Among 12 crystals of space group Cmmm, which one comes to a bulk modulus of 142 GPa, within 9 GPa? To find out, MACE-MPA-0 calculations are run in MACE, one crystal at a time. Here are the volumes per atom of all candidates, taken from earlier calculations.

| candidate | volume per atom (Å³) |
|---|---|
| Fe2Ni5Pt | 11.86 |
| Cr2SO9 | 12.45 |
| TaVCo6 | 11.80 |
| V4CN3 | 8.70 |
| Mn2FeNi9 | 11.34 |
| Al4CoPtIr2 | 13.42 |
| Ta2NbRuO8 | 11.83 |
| CaMgHfGe2 | 20.89 |
| NbCo2Mo | 13.65 |
| HfTa3O8 | 10.55 |
| CsKFe4As4 | 21.01 |
| BaCaAl4Ga4 | 21.59 |

To choose among the candidates, we use what earlier results show for crystals of space group Cmmm: a larger volume per atom mostly comes with a lower bulk modulus.

For CsKFe4As4, the first candidate, the result is 58 GPa. Too low, so a smaller volume per atom is wanted next. NbCo2Mo, with 13.65 Å³, gives 230 GPa. That is above the target, so the next candidate has a larger volume per atom: CaMgHfGe2, at 20.89 Å³. It gives 79 GPa. After three runs, the search ends without a match. The results so far, together with the rule that guided the search, place the wanted volume per atom between 13.65 Å³ and 20.89 Å³, but none of the untried candidates falls in that range. The closest result was that of CaMgHfGe2, at 79 GPa.